At which share of Si replaced by Al does the lattice parameter c of LaIrSi3 (I4mm) reach 9.8304 Å, within 0.0010 Å? This is answered by calculations with PET-OMAD-S in UPET. Only the settings 0, 3.7, 6.67 and 16.67 % can be computed.

At 3.7 %, the starting point, the result is 9.8258 Å.

The target is higher than this. A second run, at 6.67 %, is needed to see in which direction to proceed, and it gives 9.8309 Å. This agrees with the target of 9.8304 Å to within the tolerance, which ends the search after two runs.